Calculations with PBEsol in GPAW were used to find the biaxial strain in the (10-10) plane at which Ba3NaN (P6_3/mmc) attains a density of 3.69 g/cm³, within 0.01 g/cm³. No settings other than -3, -2, -1 and 0 % can be used in the calculations.

The calculation at 0 %, the first of the series, gave 3.59 g/cm³.

The result up to this point was too low. This, together with the fact that stretching a crystal usually lowers its density, led to −2 % being calculated next, and 3.68 g/cm³ was obtained. This lies within the tolerance, and the search was ended after two runs.